Here is how I searched the 14 crystals that contain palladium for one with a Fermi velocity of 10.053 ×10⁵ m/s, to within 0.300 ×10⁵ m/s. Each Fermi velocity was calculated separately with PBE in FLEUR. The geometries come from an earlier relaxation with LDA, not from these calculations. The mean atomic mass was known beforehand for all candidates, and I have listed it in the table below.

| candidate | mean atomic mass (u) |
|---|---|
| Mn2CoPd (Pmmm) | 68.8 |
| ZnNiPd2 (Pmm2) | 84.2 |
| AuPd (R-3m) | 151.7 |
| NiPd (R-3m) | 82.6 |
| HgPd (P4/mmm) | 153.5 |
| Ag3Pd (Cmmm) | 107.5 |
| GaNiPd2 (Pmm2) | 85.3 |
| MnPd (CsCl type) | 80.7 |
| MnPd3 (Cu3Au type) | 93.5 |
| Ni3Pd (Pmm2) | 70.6 |
| CdNiPd2 (Pmm2) | 96.0 |
| FePd (P4/mmm) | 81.1 |
| AuHgPd2 (Heusler) | 152.6 |
| Co3Pd (Pmm2) | 70.8 |

The choice was guided by earlier results for crystals that contain palladium, where those with a higher mean atomic mass mostly also have a higher Fermi velocity.

1. For CdNiPd2, the first one I calculated, the result was 2.756 ×10⁵ m/s.
2. The value fell short, so I went on to HgPd, whose mean atomic mass of 153.5 u is higher. It came out at 9.958 ×10⁵ m/s.

That makes this crystal the one being looked for, and the search stops here.